The question addressed was at which biaxial strain in the (10-10) plane the minimum optical phonon frequency of TiS (NiAs type) attains 255.5 cm⁻¹, within 0.5 cm⁻¹. It was answered by PBEsol calculations performed with the unnamed code. Calculations can be performed only at the following settings: -2.4, -1.6, -0.8 and 0 %.

The search was started at −2.4 %. The result was 264.5 cm⁻¹.
A value above the target was obtained in the first run, which used a setting at one end of the range. The search is therefore continued on the one remaining side, with −1.6 %. The result is 261.6 cm⁻¹.
Drawing a straight line through the last two points yields about +0.08 % for the target. The next run was therefore performed at 0 %, giving 255.5 cm⁻¹.
This lies within the tolerance, and the search is ended.